This entry determines, by calculations with PBEsol in VASP, the biaxial strain in the (001) plane that brings the mean nearest-neighbour distance of WMoO6 (Imma) to 1.8324 Å within 0.0020 Å. Only the settings -1.5, 0, +1.5 and +3 % may be used for the runs.

The search begins at 0 %, which gives 1.8171 Å. The search has so far produced a value that is too low. Because stretching a crystal usually moves its atoms apart, it proceeds to +3 %, where the result is 1.8494 Å. A linear estimate from the last two results places the target near +1.4 %. The closest setting that can be used is +1.5 %, which yields 1.8325 Å. That result lies within the tolerance, and the search is complete.